The question is at which biaxial strain in the (0001) plane the minimum optical phonon frequency of Ga2O3 (R-3c) reaches 149 cm⁻¹, within 1 cm⁻¹. This can be answered with calculations using PBEsol in the unnamed plane-wave code. Runs can be set up at -2.4, -1.2, 0, +1.2 and +2.4 %, but not at any setting other than these.

The first calculation is at 0 % and yields 152 cm⁻¹.

Since the result is too high and a single run cannot tell the direction, I checked -2.4 % as well. The result there is 158 cm⁻¹.

The linear estimate from the last two runs is about +1.2 %. The nearest setting I can use is +1.2 %, and it gives 149 cm⁻¹.

This is within tolerance. The answer is +1.2 %, with 149 cm⁻¹ against the target of 149 cm⁻¹, found in three runs.